### The volume per atom of crystals with the antifluorite structure that contain carbon: looking for a match

Which of 8 crystals with the antifluorite structure that contain carbon has a volume per atom of 13.9 Å³, within 0.6 Å³? We calculate the volume per atom with PBE in the unnamed plane-wave code, one candidate at a time. We already know the mean atomic mass of all candidates, as the following table shows.

```
candidate  mean atomic mass (u)
Be2C                       10.0
Ca2C                       30.7
Pb2C                      142.1
Si2C                       22.7
Zn2C                       47.6
Sr2C                       62.4
Ru2C                       71.4
Ba2C                       95.6
```

We can use what earlier results tell us about crystals with the antifluorite structure that contain carbon. In these, the ones with a higher mean atomic mass mostly also have a larger volume per atom, and this steers the search.

We begin with Ca2C, which gives 20.7 Å³. We are too high, which points to a crystal with a lower mean atomic mass. With 10.0 u, Be2C fits, and it gives 6.8 Å³. Drawing a straight line through the last two results, we expect the target near a mean atomic mass of 20.6 u. The closest remaining candidate is Si2C, at 22.7 u, which gives 12.9 Å³. So the search ends without a match. Going by the results so far and the rule that guided the search, the crystal we want should have a mean atomic mass between 22.7 u and 30.7 u, but none of the untried candidates falls in that range. The closest result was that of Si2C, at 12.9 Å³.